**Finding the biaxial strain in the (001) plane that gives ZrHfO4 (P-4m2) the minimum direct gap I want**

Which biaxial strain in the (001) plane brings the minimum direct gap of ZrHfO4 (P-4m2) to 4.355 eV, within 0.030 eV, can be answered with LDA calculations in GPAW 26.7.0, and that is what was done here. Only 0, +0.8, +1.6 and +2.4 % are available as settings for the runs.

A first calculation at +2.4 % comes out at 3.787 eV. The first run used the setting at the very end of the range, and its result was too low, so the search continued with the settings on the only side left, beginning with +0.8 %. It gave 4.153 eV. Drawing a straight line through the two most recent points puts the target near -0.08 %, so the next run is at 0 %, the closest setting available, and it yields 4.344 eV. That is within the tolerance of the target, so the search stops here.

Putting the runs together in the order they were made gives the following table.

```
strain (%)  minimum direct gap (eV)
2.4                           3.787
0.8                           4.153
0                             4.344
```